For FeNi6Pt (Fm-3m), the share of Ni replaced by Co is sought at which the bulk modulus equals 192.40 GPa to within 0.70 GPa. The runs use EAM in LAMMPS. Calculations can be done at 16.7, 50, 83.3 and 100 % and at no other setting.

The first run, at 83.3 %, gives 179.93 GPa.

This is too low, and one run does not show which way to go, so a second run is made at 100 %. It gives 176.95 GPa.

A straight line through the two latest results crosses the target near 13 %. The closest available setting is 16.7 %, and it yields 191.92 GPa.

With this value the target of 192.40 GPa is met, and no further run is needed.